# Matching a required minimum optical phonon frequency within crystals of space group P3m1

The minimum optical phonon frequency is to be calculated, candidate by candidate, for 10 crystals of space group P3m1 until one matches 129.42 cm⁻¹ within 4.00 cm⁻¹. All runs use PET-OMAD-S in UPET.

The table lists the volume per atom for every candidate, taken from previous calculations.

\begin{tabular}{lr}
\hline
candidate & volume per atom (Å³) \\
\hline
Cd3TeSeS & 28.867 \\
Ga3InAsN3 & 14.877 \\
Ti3AlN4 & 11.505 \\
TaSi3Ge3C & 18.521 \\
ZrHfTiN3 & 10.844 \\
Zn2HgTeSe2 & 26.267 \\
Al2Ga4P3N3 & 15.093 \\
AlW2N3 & 11.210 \\
Ga2InBiSb2 & 31.570 \\
Mg2SeS & 24.273 \\
\hline
\end{tabular}

The choice of the next candidate follows a trend seen in earlier results for crystals of space group P3m1: a larger volume per atom mostly accompanies a lower minimum optical phonon frequency.

For Cd3TeSeS, the first candidate, the minimum optical phonon frequency comes out as 27.14 cm⁻¹.

This is too low, so a crystal with a smaller volume per atom follows: ZrHfTiN3, with 10.844 Å³. It gives 126.26 cm⁻¹.

With the target of 129.42 cm⁻¹ met, this crystal is the one sought, found after two runs.